The lattice parameter a of ScAlAs2 (R-3m) depends on the share of As replaced by S. Runs with PBE in VASP are used to find where it comes to 3.7862 Å, within 0.0030 Å. Runs can only be done at 0, 7.14, 12.5 and 25 %. Nothing in between is available.

The first run, at 12.5 %, gives 3.7788 Å. This is too low, and a single run does not show which way to go. A second run at 0 % gives 3.8052 Å. From a linear estimate through the last two points, the target lies near 9.0 %. The closest available setting, 7.14 %, yields 3.7924 Å. The target lies between the results for 7.14 % and 12.5 %, two neighbouring settings, but neither result is within the tolerance. The closest is 7.14 %, with 3.7924 Å. A straight line between the two results reaches 3.7862 Å at about 9.6 %.